NaBeSb (P6_3/mmc): setting the volume per atom by changing the biaxial strain in the (0001) plane

The target is a volume per atom of 22.802 Å³ for NaBeSb (P6_3/mmc), with a tolerance of 0.040 Å³. The biaxial strain in the (0001) plane is varied, and each setting is calculated with r2SCAN in GPAW. Only the values -2.4, -1.6, -0.8 and 0 % can be sampled in the calculations.

The starting point is 0 %. It gives 23.073 Å³. The value is too high at this point. We moved to -0.8 %, since stretching a crystal usually gives it more volume. The new value is 22.776 Å³. This meets the target of 22.802 Å³ within the tolerance. The search ends.